## Finding the biaxial strain in the (0001) plane that gives Y2MgTe4 (P-6m2) a chosen volume per atom

Our task is to find the biaxial strain in the (0001) plane at which Y2MgTe4 (P-6m2) has a volume per atom of 41.34 Å³, within 0.09 Å³. Calculations with PBE, run in VASP, will answer it. We can carry out runs at -1, 0, +1 and +2 % and at no other settings.

Starting at +2 %, we find 42.00 Å³. So far the value is too high. Physics gives a clear hint here: stretching a crystal usually gives it more volume. Following that hint, we move to 0 % and obtain 40.79 Å³. By a straight-line estimate from the two latest runs, we need about +0.9 %. The closest setting is +1 %, which gives 41.38 Å³. The search is finished, since this value is close enough to 41.34 Å³. It took three runs.